This section determines the pressure at which the volume per atom of Ba2MgIrO6 (Fm-3m) reaches 12.047 Å³, within 0.080 Å³. The answer is obtained from PET-OMat-S calculations in UPET. The available runs are restricted to the settings 0, 5, 10 and 20 GPa.

A first calculation at 0 GPa gives 13.662 Å³. As the current value is too high and pressure lowers the volume per atom, the search moves to 10 GPa. The result there is 12.714 Å³. From the last two runs, a linear estimate puts the target at approximately 17.0 GPa. The next run is therefore at 20 GPa, the nearest setting available, and gives 12.050 Å³. With this result the target of 12.047 Å³ is met within the tolerance, and the search ends.